Setting the lattice parameter b of Ga3AlAs4 (Amm2) through the choice of pressure

For Ga3AlAs4 (Amm2), which pressure brings the lattice parameter b to 8.054 Å, within 0.010 Å? Each trial is a PET-OMat-S calculation in UPET. The available settings are 0, 2, 4, 6 and 8 GPa. There are no runs at any other setting.

Starting point: 0 GPa, which gives 8.135 Å. The value so far is too high. Since pressure usually shortens the lattice parameters, the next setting to try is 4 GPa, on the side that this points to. It gives 7.981 Å. A straight line through the last two runs reaches the target at about 2.1 GPa. The nearest available setting is 2 GPa, which gives 8.052 Å. So 2 GPa is the answer, with 8.052 Å. We needed three runs.